Screening crystals of space group Cmc2_1 for a target Debye temperature

The goal is a Debye temperature of 367.30 K, within 40.00 K, among 9 crystals of space group Cmc2_1. The candidates are calculated one by one with PBEsol in the unnamed plane-wave code. The mean atomic mass is already known for every candidate and is listed below.

```json
[
  {"candidate": "Ag2SnSeS2", "mean atomic mass (u)": 80},
  {"candidate": "AlB2N3", "mean atomic mass (u)": 15},
  {"candidate": "Ge2As2O", "mean atomic mass (u)": 62},
  {"candidate": "Si2Ge3Sn", "mean atomic mass (u)": 65},
  {"candidate": "B3P2N", "mean atomic mass (u)": 18},
  {"candidate": "Ag2SiTe3", "mean atomic mass (u)": 104},
  {"candidate": "B3As2N", "mean atomic mass (u)": 33},
  {"candidate": "YTaO4", "mean atomic mass (u)": 56},
  {"candidate": "In3SbAs2", "mean atomic mass (u)": 103}
]
```

Among crystals of space group Cmc2_1, a higher mean atomic mass has mostly gone together with a lower Debye temperature in earlier results. We use this to choose the next candidate.

1. Starting with Ag2SnSeS2, the Debye temperature is 183.77 K.
2. Below target. A candidate with a lower mean atomic mass is taken: Si2Ge3Sn, mean atomic mass = 65 u, giving 365.39 K.

With this result the search is complete, as this crystal is the one we set out to find.